Using LAMMPS with EAM, a series of runs for PdPt4 (C2/m) was made to locate the biaxial strain in the (001) plane that gives an in-plane stress of −2.82 GPa to within 0.30 GPa. Runs are restricted to -1, -0.5, +0.5 and +1 %.

The search begins at −0.5 %, where the result is −1.41 GPa. The value obtained so far is too high. Since more stretching needs more tensile stress, the next run uses −1 %, which gives −2.85 GPa.

The result meets the target of −2.82 GPa within the tolerance, which ends the search. Exactly −2.82 GPa would correspond to about −0.990 %, as interpolation between the runs shows.